At which biaxial strain in its plane does the mean nearest-neighbour distance of RhO2 (single layer) reach 1.9693 Å, within 0.0010 Å? We answer this with PBEsol calculations in VASP 6.6.1. We can only run the calculation at the following settings: -2, -1, 0, +1 and +2 %.

We begin with 0 %, which gives 1.9831 Å. The value so far is too high. Since stretching a crystal usually moves its atoms apart, the next run uses -2 %, which gives 1.9692 Å. With this, we are within the tolerance of the target, and no further runs are needed.